**A screen of crystals of space group C2 for a desired band gap**

The aim is to identify, among 14 crystals of space group C2, one with a band gap of 2.7 eV within 0.1 eV, and to this end the candidates are calculated one at a time with PBEsol in the unnamed code.

Already known for each candidate is the mean atomic mass, which the following table lists.

```
candidate      mean atomic mass (u)
Nb3AsP2                          69
MgGa2Te2Se2                      82
TiNbN2                           42
Si3Ge3N8                         30
Al4GaInAs2P4                     47
AgAuSn3                         132
ZnCd2Te3                        112
SiGeSn2O8                        39
W2MoSiGe5                        95
Y2ScCuAg2O6                      50
Mg4CdHg5Te10                    124
Li2In4Bi2SeS3                    89
AlGaP2O8                         24
ZrTiSi2Ge2                       57
```

The choice of candidates is guided by earlier results for crystals of space group C2, in which the band gap is mostly smaller where the mean atomic mass is higher.

The first candidate is Al4GaInAs2P4, and its band gap is calculated to be 1.3 eV. Since this is too low, a crystal with a lower mean atomic mass is taken next: AlGaP2O8, with a mean atomic mass of 24 u, which gives 4.9 eV. A linear estimate based on the last two results suggests a mean atomic mass of about 38 u. Of the remaining crystals, SiGeSn2O8 (39 u) lies nearest to this, and its result is 2.7 eV. It follows that this is the crystal being looked for, found after three runs.